**Which of the crystals of 5 elements has the band gap we need**

I went looking among 12 crystals of 5 elements for one with a band gap of 4.531 eV (tolerance 0.200 eV), running VASP with HSE06 on one candidate after another. I should mention that the geometries were relaxed beforehand with PBE.

These are the candidates, each with its known mean atomic mass:

| candidate | structure | mean atomic mass (u) |
|---|---|---|
| NaLi2HfCuSe4 | P-42m | 66 |
| KNaPt4Se3S3 | Cm | 98 |
| ZnCd3Hg2Se5S | P3m1 | 103 |
| Hg2Sn2TeSeS2 | Pmm2 | 114 |
| Ge6Sn3Te3SeS5 | P31m | 79 |
| BaSr2Ti2SnO9 | P3m1 | 45 |
| SrTiSnPbO6 | R3m | 56 |
| Li4AlGa2InO8 | C2 | 27 |
| ZnCdGeSnO6 | R3 | 47 |
| CsRbSnBr2Cl4 | I-4m2 | 71 |
| Ge6Sn3Te3Se4S2 | Cm | 86 |
| La4Lu2ScAlO12 | Cm | 58 |

Among crystals of 5 elements, a higher mean atomic mass has mostly gone with a smaller band gap in earlier results. I let that steer which candidate to try.

The first crystal I calculated was KNaPt4Se3S3, which gave 1.753 eV.

That was too low. I tried SrTiSnPbO6 next, with a mean atomic mass of 56 u, which is lower, and found 4.328 eV.

Too low. Next I took ZnCdGeSnO6, whose mean atomic mass is lower (47 u), and got 3.118 eV.

ZnCdGeSnO6 went the wrong way, contrary to what I expected from its mean atomic mass. So mean atomic mass is only part of the picture, and I continued. As the last result was too low, the search moved to a lower mean atomic mass and took Li4AlGa2InO8 (27 u), giving 4.447 eV.

So this is the crystal I was looking for, and I stopped after four runs.